## A wanted density within a set of crystals that contain silicon

Which of these 11 crystals that contain silicon has a density of 15.329 g/cm³, within 0.200 g/cm³? We calculate the density with PET-OMAD-S in UPET 0.3.1, one candidate at a time.

The table below lists the mean atomic mass of each candidate, which is already known.

| candidate | mean atomic mass (u) |
|---|---|
| V10Si3Sn3 (P-62m) | 59.4 |
| Si4Ge3Sn2C3 (P3m1) | 50.3 |
| TiSiN (I-4m2) | 30.0 |
| Ti3VSi2Ge2 (Pmmm) | 49.5 |
| HfTiTa2Si8 (Pm) | 67.7 |
| ZrTaSiGe (Pmm2) | 93.2 |
| Si4GeSn2C (Cm) | 54.3 |
| Pt4SiGe (C2/m) | 146.8 |
| ZrHfSi2 (Pmc2_1) | 81.5 |
| Al7Si (P4/mmm) | 27.1 |
| CoRuSi2 (P4/mmm) | 54.0 |

For crystals that contain silicon, earlier results give a useful rule: the mean atomic mass and the density mostly rise together, so a higher mean atomic mass points to a higher density. We let this guide the search. The search starts at ZrHfSi2, and the density we obtain is 7.958 g/cm³. We fell short, so next comes Pt4SiGe, whose mean atomic mass of 146.8 u is higher. Its result is 15.404 g/cm³. This result agrees with 15.329 g/cm³ within the tolerance, and the search ends with this crystal after two runs.